There are 11 crystals that contain ruthenium to choose from. The target is a density of states near the Fermi level of 0.63 states/eV per atom, with a tolerance of 0.03 states/eV per atom. The candidates are calculated one after another with PBEsol in SIESTA 5.4.2. A relaxation with r2SCAN was done first. The calculations here use the resulting structures. For all candidates, the mean atomic mass is already available. The following table lists it.

```
candidate  structure  mean atomic mass (u)
RuRe3         P2_1/m                 164.9
Nb2CuRu       P4/mmm                  87.6
Ru4BiP          P4mm                 107.4
NiRu5          P-6m2                  94.0
NbAlRhRu        P4mm                  81.0
AlRu3           Immm                  82.5
Ba2ZrRuO6     P4/mmm                  56.3
TiRuWC         P-6m2                  86.2
LuRu3B2       P6/mmm                  83.3
Ba2TaRuO6     P4/mmm                  65.3
Ru4SbP          P4mm                  92.8
```

The choice of candidate follows earlier results. For crystals that contain ruthenium, the mean atomic mass and the density of states near the Fermi level mostly rise together.

The first candidate is Ru4BiP. Its density of states near the Fermi level comes out as 0.98 states/eV per atom.

Since the value is too high, the search moves to a lower mean atomic mass. The next candidate is Ba2TaRuO6, with 65.3 u. It gives 0.33 states/eV per atom.

A straight line through the last two results puts the target at a mean atomic mass of about 84.7 u. Of the remaining candidates, LuRu3B2 comes nearest, with 83.3 u. It gives 0.62 states/eV per atom.

The target of 0.63 states/eV per atom is met within the tolerance. The search over crystals took three runs.